**A crystal with a chosen ionisation energy among films with (0001) faces**

The question is which of 10 films with (0001) faces reaches an ionisation energy of 6.385 eV, within 0.100 eV. Each candidate is calculated in turn, with LDA in VASP 6.6.1. The candidates and their band gap, as known from earlier calculations, are as follows.

| candidate | crystal structure | film | band gap (eV) |
|---|---|---|---|
| GaInO3(0001) | R-3 | 14.0 Å | 1.831 |
| LiNb2HO6(0001) | – | 9 Å, H at the surface | 3.401 |
| Te(0001) | P3_121 | 11.9 Å | 0.174 |
| KMo3S3(0001) | P6_3/m | 8.8 Å | 0.173 |
| MgSnO3(0001) | R-3 | 13.9 Å | 3.064 |
| Si3F(0001) | – | 10 Å, H-capped, F at the surface | 0.543 |
| GeO2(0001) | P3_221 | 11.3 Å | 2.989 |
| Ge3N4(0001) | P6_3/m | 7.7 Å | 0.798 |
| Bi(0001) | R-3m | 3.8 Å | 0.454 |
| ScInO3(0001) | R-3 | 4.7 Å | 2.139 |

Earlier data on films with (0001) faces: band gap and ionisation energy mostly rise together. So a larger band gap points to a higher ionisation energy. This guides the selection.

1. First candidate: KMo3S3(0001). Its ionisation energy comes out at 4.675 eV.
2. Too low. So the next candidate has a larger band gap. This is GaInO3(0001), at 1.831 eV. Result: 6.407 eV.

This crystal is the one sought. The search ends.